The aim is to identify the pressure for which ZrTi6N7 (R-3m) exhibits a volume per atom of 9.027 Å³ within 0.030 Å³. The calculations employ PET-OMAD-S as implemented in UPET. In the present work, only the settings 0, 5, 10 and 20 GPa were accessible to calculation.

An initial calculation at 10 GPa yields 9.301 Å³. The current value is too high. As pressure lowers the volume per atom, the appropriate next setting is 20 GPa, for which the calculation returned 9.013 Å³. This value lies within the tolerance, and the search therefore ends after two runs.